### Tuning the density of TaNbCN (P3m1) by strain along [1-100] under uniaxial stress

Calculations with PBE in VASP 6.6.1 were used to determine at which strain along [1-100] under uniaxial stress the density of TaNbCN (P3m1) came to 11.101 g/cm³, within 0.005 g/cm³. Only the settings -0.5, 0, +0.5 and +1 % were available for the runs.

A first run was made at 0 % and gave 11.070 g/cm³.

At this stage the result was too low. It is known that stretching a crystal usually lowers its density, so the search moved to -0.5 %. There the value was 11.101 g/cm³. This met the target within the tolerance, which concluded the search.